# SiGe (zinc blende): finding the share of Ge replaced by C that gives the wanted lattice parameter a

Here we look for a share of Ge replaced by C that brings the lattice parameter a of SiGe (zinc blende) to 5.33 Å. The tolerance is 0.06 Å. The runs use PBE in CP2K 2026.2. Pick from 0, 25, 75 and 100 %. Those are the only settings we can run.

At 75 %, the first run gives 4.69 Å. The result is too low. To see which way to go, we need a second run. At 100 % we get 4.37 Å. From the last two runs, a linear estimate puts the target at about 25 %. We take 25 %, the closest available. It gives 5.30 Å. The search ends here, after three runs, since this result meets the target within the tolerance.